We seek the strain along [001] under uniaxial stress for which the density of CaO (rock salt) equals 3.39 g/cm³ within 0.01 g/cm³. The calculations are done with rigid-ion Morse using LAMMPS 22 Jul 2025. Calculations could be carried out at -1.5, 0, +1.5 and +3 % and at no other settings.

At 0 %, the calculation yields 3.42 g/cm³.

The result so far is too high. It is known that stretching a crystal usually lowers its density. The next run therefore uses +3 %. It gives 3.35 g/cm³.

A linear estimate from the last two points puts the target near +1.3 %. We run at +1.5 %, the closest setting available. The result is 3.39 g/cm³.

This value meets the target of 3.39 g/cm³ within the tolerance. The search is complete.